Candidates among crystals of space group I-4m2 for a specified longitudinal speed of sound

Question: which of 11 crystals of space group I-4m2 reaches a longitudinal speed of sound of 4.5 km/s, within 0.1 km/s? I compute candidates one by one using PET-OMat-S in UPET.

The mean atomic mass is already known for each candidate, as listed below.

| candidate | mean atomic mass (u) |
|---|---|
| Zn2Cd3TeS4 | 72.38 |
| Ti2Mo2CN | 52.28 |
| Mn3SeS2 | 51.32 |
| AlGa2As2P | 57.87 |
| Al3SbAs2 | 58.76 |
| TiGa2Ag | 73.80 |
| Hf4CN2 | 107.71 |
| AlGa2AsP2 | 50.55 |
| AlGa2PN2 | 37.57 |
| Zn3TeS2 | 64.64 |
| ZrMnOsMo | 108.09 |

Guide for the choice: in earlier results for crystals of space group I-4m2, crystals with a higher mean atomic mass have mostly had a lower longitudinal speed of sound.

The search begins with TiGa2Ag, with a longitudinal speed of sound of 4.0 km/s. Too low. I pick Zn3TeS2, with a lower mean atomic mass of 64.64 u, and get 4.5 km/s. It matches the target of 4.5 km/s, and I stop after two runs.